### Setting the mean nearest-neighbour distance of TiSi (Cmmm) by adjusting the biaxial strain in the (010) plane

At which biaxial strain in the (010) plane does TiSi (Cmmm) attain a mean nearest-neighbour distance of 2.644 Å within 0.004 Å? I address this question with PBEsol in Quantum ESPRESSO. Calculations were feasible at -1.6, -0.8, 0, +0.8 and +1.6 % and at no other setting.

I begin at 0 %, where I find 2.623 Å. At this point my result was too low. It is known that stretching a crystal usually moves its atoms apart, so the next setting I chose was +1.6 %, and it yielded 2.665 Å. Following a straight line through the last two runs, the target should lie near +0.80 %. The nearest available setting, +0.8 %, gives 2.644 Å. The result agrees with 2.644 Å within the tolerance, which concluded the search. In total I made three runs.